Mean nearest-neighbour distance of ZnSe2C2 (Pc) as a function of pressure

At what pressure is the mean nearest-neighbour distance of ZnSe2C2 (Pc) equal to 1.8223 Å, within 0.0010 Å? PET-MAD-S 1.6 calculations in UPET give the answer. The available settings are 0, 2, 4, 6 and 8 GPa, and no others can be run.

At 0 GPa the result is 1.8327 Å. 2 GPa comes next, because pressure usually brings the atoms closer together and the value so far is too high. It gives 1.8272 Å. The last two results, joined by a straight line, hit the target at about 3.8 GPa. A run at 4 GPa, the nearest setting, gives 1.8219 Å. That result is close enough to 1.8223 Å. The search stops after three runs.